### Selecting by density among crystals of space group P4/mmm that contain bromine

My question here is which of 11 crystals of space group P4/mmm that contain bromine reaches a density of 7.071 g/cm³, with a tolerance of 0.100 g/cm³. I answered it by calculating candidates one after another with PBEsol in ABINIT 10.8.3.

The table below gives the mean atomic mass of every candidate, which was known before the search began.

```
candidate  mean atomic mass (u)
Sc2BiBrO4                 55.35
LuBi2BrO4                 92.10
CsPbIBr2                 125.36
RbKIBr                    82.84
Tl2BrF                   126.92
Ag2BrF                    78.66
TlPbI2Br                 149.06
In2BrF                    82.14
Na2BrF                    36.22
Ag2IBr                   105.64
Cs2BrF                    91.18
```

Earlier results for crystals of space group P4/mmm that contain bromine show that those with a higher mean atomic mass mostly have a higher density. I use this to guide the choice of the next candidate. For In2BrF, the first candidate, I obtain 4.715 g/cm³. As the value is too low, I went on to Tl2BrF, whose mean atomic mass of 126.92 u is higher. The calculation gives 7.013 g/cm³. That matches the target of 7.071 g/cm³, and the search among the crystals is complete.